Which of 16 crystals of space group P-3m1 reaches a bulk modulus of 71 GPa, within 9 GPa? PBEsol calculations in VASP 6.6.1 test one candidate at a time.

The table lists the mean nearest-neighbour distance of each candidate, as known from earlier calculations.

```
candidate   mean nearest-neighbour distance (Å)
CaCd2Sb2                                   2.93
Li2ZrN2                                    2.11
Ca3Tl2Cd                                   3.27
BaAl2C2                                    2.27
Sc3C2Cl                                    2.33
Al2InNi3                                   2.46
ZrSi2N3                                    2.00
ZrPb2O6                                    2.23
Si2Sn                                      2.45
Cs2AlCuCl6                                 2.60
KTlBr2                                     3.28
Mg2ZnAu3                                   2.76
Al3CoIr2                                   2.52
ZrHf2C3                                    2.31
LuY2N3                                     2.39
TiAl                                       2.77
```

Among crystals of space group P-3m1, those whose mean nearest-neighbour distance is larger have mostly shown a lower bulk modulus in earlier results. The search uses this as a guide.

Starting with Li2ZrN2, the calculated bulk modulus is 141 GPa. This is too high. The next candidate should have a larger mean nearest-neighbour distance. Si2Sn, at 2.45 Å, gives 68 GPa. This crystal is the one the search was looking for.